# Searching crystals that contain tantalum for a target Debye temperature

We search 11 crystals that contain tantalum for one with a Debye temperature of 551.2 K, within 10.0 K, computing candidates one by one with r2SCAN in the unnamed code. From earlier calculations, the mean nearest-neighbour distance of every candidate is already known:

| candidate | structure | mean nearest-neighbour distance (Å) |
|---|---|---|
| Ta2Ni | I4/mcm | 2.5565 |
| TaIr5 | C2/m | 2.7285 |
| Ta2VN3 | P-6 | 2.0491 |
| HfTaC2 | P4/nmm | 2.2293 |
| TaVMoP3 | P3m1 | 2.4330 |
| TaNb6 | I4/mmm | 2.8584 |
| TaWMoN3 | P3m1 | 2.1817 |
| TaW3 | P4_2/mmc | 2.6233 |
| TaVC2 | P4/mmm | 2.1610 |
| Sr3TaGa3Si2O14 | P321 | 1.8354 |
| Zr2TaNbN4 | P-6m2 | 2.2267 |

For crystals that contain tantalum, earlier results mostly pair a larger mean nearest-neighbour distance with a lower Debye temperature. Candidates are picked with this in mind. For TaNb6, the first candidate, the result is 230.0 K. With the result too low, we turn to TaWMoN3, which has a smaller mean nearest-neighbour distance (2.1817 Å). Result: 560.4 K. Here the search ends, since this is the crystal that was looked for.